Calculations with rigid-ion Morse in LAMMPS were used to find the pressure at which the volume per atom of Sc2Sn2O7 (Fd-3m) is 11.973 Å³, within 0.040 Å³. There are no runs outside 0, 3, 6 and 12 GPa, so intermediate settings cannot be checked.

At 12 GPa the result is 11.406 Å³. Current result: too low. Pressure lowers the volume per atom, so the correction points one way, and 6 GPa is the next run. It gives 11.754 Å³.

From a linear estimate the target lies at about 2.2 GPa, so next is 3 GPa, the closest available. It gives 11.953 Å³. That is within the tolerance of the target, so the search stops here after three runs.

For reference, here are the runs in the sequence they were done.

\begin{tabular}{lr}
\hline
pressure (GPa) & volume per atom (Å³) \\
\hline
12 & 11.406 \\
6 & 11.754 \\
3 & 11.953 \\
\hline
\end{tabular}